Which pressure gives KAlTeS (Pmm2) a lattice parameter c of 7.59 Å? The tolerance is 0.01 Å. Runs with r2SCAN in GPAW settle this. The permitted settings are 0, 1.5, 3 and 4.5 GPa. Runs at other settings are not possible.

The search starts at 0 GPa. The value there is 7.77 Å. It is known that pressure usually shortens the lattice parameters. The value reached so far is too high. The next run therefore uses 3 GPa. Its result is 7.63 Å. By a linear estimate, the target lies near 3.9 GPa. The next run uses 4.5 GPa, which is nearest. It gives 7.59 Å. This meets the target. The answer is 4.5 GPa, with a value of 7.59 Å. The search took three runs.

The table below lists all runs in the order in which they were made.

```
pressure (GPa)	c (Å)
0	7.77
3	7.63
4.5	7.59
```